**Looking for a crystal with a chosen minimum optical phonon frequency among crystals of space group R3m**

The question here was which of the 8 crystals of space group R3m reaches a minimum optical phonon frequency of 20.1 cm⁻¹ to within 3.0 cm⁻¹. I used PBE+D3(BJ) in the unnamed plane-wave code and calculated the candidates one after the other.

From earlier calculations, I already knew the bulk modulus of each candidate. These values are listed here:

| candidate | bulk modulus (GPa) |
|---|---|
| GaInSe3 | 35.9 |
| GaSe | 31.0 |
| BiSbSe3 | 40.3 |
| MoSeS | 59.8 |
| ZnSiCS | 69.1 |
| BiSbS3 | 37.7 |
| BiSbTe3 | 39.0 |
| Cd2SbCl | 26.2 |

Among crystals of space group R3m, a higher bulk modulus mostly goes with a higher minimum optical phonon frequency, according to earlier results. This helped me decide which candidate to try. I began the search with BiSbSe3 and obtained 48.6 cm⁻¹. Because the result was too high, I looked for a lower bulk modulus and chose GaSe at 31.0 GPa. I got 55.6 cm⁻¹. The result for GaSe moved away from the target, against the rule of thumb, so the bulk modulus is clearly not all that matters. I continued the search anyway. To bring the result down, I went to Cd2SbCl, which has a lower bulk modulus (26.2 GPa). Its result was 18.2 cm⁻¹. I reached the target with Cd2SbCl at 18.2 cm⁻¹, after three runs.